At which thickness of a film with (101) faces does the density of states near the Fermi level of Ti5AlSb2 (I4/mcm) reach 1.06 states/eV per atom, within 0.02 states/eV per atom? This is answered by calculations with r2SCAN in the unnamed code. Calculations are available only at the following settings: 4.6, 6.9, 9.2 and 11.5 Å.

Run 1 is made at 11.5 Å. It gives 1.00 states/eV per atom.

At the outer end of the range, the first run fell short of the target. This leaves one direction open, and the protocol continues with 6.9 Å. The value obtained there is 1.15 states/eV per atom.

Between 6.9 Å and 11.5 Å the value crosses the target. Trying 9.2 Å, a setting in that interval, gives 1.07 states/eV per atom.

The deviation from the target is now within the tolerance. The search therefore ends after three runs.